Volume per atom of Ti2SiC (Pmm2) as a function of biaxial strain in the (001) plane

At which biaxial strain in the (001) plane does the volume per atom of Ti2SiC (Pmm2) come to 13.70 Å³, within 0.02 Å³? Calculations with PBEsol, performed in VASP, are used to answer this. Only the following settings can be evaluated: 0, +0.8, +1.6 and +2.4 %.

The search begins at 0 %, which gives 13.28 Å³. With the result too low, the next setting is chosen on the side indicated by physics: stretching a crystal usually gives it more volume. The run at +0.8 % returns 13.42 Å³. From a straight line through the previous two points, the target should be reached at roughly +2.40 %. The next run, at +2.4 %, gives 13.70 Å³. The target of 13.70 Å³ is met at +2.4 %, with 13.70 Å³, after three runs.